**Setting the volume per atom of CaCN2 (R-3m) by adjusting the pressure**

Aim: find the pressure at which CaCN2 (R-3m) has a volume per atom of 14.56 Å³, within 0.10 Å³, using r2SCAN in VASP 6.6.1. The only available settings are 0, 5, 10 and 20 GPa.

Starting at 5 GPa gives 13.69 Å³. Because pressure lowers the volume per atom, a value that is too low points to 0 GPa as the next setting. It gives 14.56 Å³. With this result inside the tolerance, the search is complete.